**Finding the biaxial strain in the (001) plane that gives Co2NiSi6 (I4/mmm) a target minimum optical phonon frequency**

The goal is a minimum optical phonon frequency of 148.36 cm⁻¹, within 1.00 cm⁻¹, for Co2NiSi6 (I4/mmm), and the setting we vary is the biaxial strain in the (001) plane. All runs use PET-OMat-S in UPET. The settings open to us are -2.4, -1.2, 0, +1.2 and +2.4 %, and no runs are possible in between.

The search begins at +2.4 %, where the value is 118.23 cm⁻¹. The first run used the setting at the very end of the range, and its result came out too low. That leaves only the settings on one side of it, so the next run used 0 %, which gave 133.99 cm⁻¹. Fitting a straight line through the two most recent results gives about -2.2 %, and the nearest setting, -2.4 %, yields 148.20 cm⁻¹. This lies within the tolerance of the target, so the search ends here, after three runs.